Candidates from a set of 15 crystals of space group P3m1 are calculated one at a time with PET-OMat-S in UPET, until one shows an elastic constant C33 of 107.30 GPa within 10.00 GPa.

The following table gives the mean nearest-neighbour distance of each candidate as obtained in earlier calculations.

| candidate | mean nearest-neighbour distance (Å) |
|---|---|
| VMoC | 2.056 |
| HfTiNbN3 | 2.185 |
| MgCd2Se2S | 2.766 |
| Cr4MoAs4C | 2.350 |
| EuGeP2 | 2.460 |
| Ga8P3N5 | 2.068 |
| Zn8Se3S5 | 2.380 |
| VGaSiC | 2.022 |
| NiPtGe3 | 2.501 |
| TiTaW | 2.741 |
| Ga2AsP | 2.416 |
| Mg6TeSe4S | 2.583 |
| V3Al2WC2 | 2.213 |
| GaNiCu | 2.493 |
| AlInNi2Cu2 | 2.521 |

Earlier results for crystals of space group P3m1 show that those with a larger mean nearest-neighbour distance mostly have a lower elastic constant C33, and this trend guides the choice among the candidates. The search begins with Ga2AsP, which yields 151.61 GPa. This is too high, so we turn to a crystal with a larger mean nearest-neighbour distance: AlInNi2Cu2, with 2.521 Å, gives 214.37 GPa. The result for AlInNi2Cu2 moves away from the target, against the rule of thumb, so mean nearest-neighbour distance alone does not determine the outcome. We continue the search. To bring the value down, we select MgCd2Se2S, whose mean nearest-neighbour distance of 2.766 Å is larger, and obtain 107.11 GPa. With this result, the search finds the crystal that matches the target of 107.30 GPa.